Goal: a mean nearest-neighbour distance of 2.4996 Å for AlAs (zinc blende), within 0.0009 Å, set by strain along [001] under uniaxial stress. All runs are LAK calculations in VASP. Runs are possible only at 0, +1.5, +3 and +4.5 %.

The search begins at 0 %, with a result of 2.4819 Å. The current value is too low, and stretching a crystal usually moves its atoms apart. The search therefore moves to +3 %. The result there is 2.4929 Å.

A linear estimate from the last two runs puts the target at about +4.8 %. The run at +4.5 %, the closest setting, gives 2.4994 Å. The result lies within the tolerance, and no further runs are needed.